Task: find the biaxial strain in its plane at which the film height of WMoSe4 (single layer) reaches 3.393 Å, within 0.006 Å. Each trial is a SevenNet-0 calculation in SevenNet. The settings that can be run are -2.4, -1.2, 0, +1.2 and +2.4 %, and nothing in between.

At +2.4 %, the first run gives 3.312 Å.

Since the starting setting was an extreme one and its result came out too low, the search can only move in one direction. Trying 0 % gives 3.364 Å.

From a linear estimate based on the last two runs, the target lies near -1.3 %. The closest setting we can use is -1.2 %, giving 3.393 Å.

That is close enough to 3.393 Å: -1.2 % gives 3.393 Å, and three runs were needed.